Candidates: 9 crystals that contain zinc. Wanted: a refractive index of 2.230, tolerance 0.030. The refractive index is computed candidate by candidate with PBE in VASP 6.6.1.

Known band gaps from earlier calculations, listed by candidate:

```
candidate         structure  band gap (eV)
Ta2Zn2O7              Fd-3m          1.620
ZnCdC2O6                R-3          3.056
MgZnIn4S8             F-43m          1.292
Zn6BeCdS8             P-42m          2.082
ZnSiN2               P2_1/c          2.988
ZnCd2S3              Cmc2_1          1.343
KZnF3      cubic perovskite          3.642
Zn3CdF8               Pm-3m          2.991
RbScZnN2              P-4m2          0.768
```

Earlier results for crystals that contain zinc show a trend. Those with a larger band gap mostly have a lower refractive index. This guides the choice of the next candidate. Starting candidate: MgZnIn4S8, with 2.611. That is too high. Next comes a crystal with a larger band gap: Zn6BeCdS8, at 2.082 eV. It gives 2.426. Linear estimate: band gap about 2.919 eV. Closest left: ZnSiN2, at 2.988 eV. Value: 2.221. The target was 2.230. This crystal meets it. No further candidates are needed.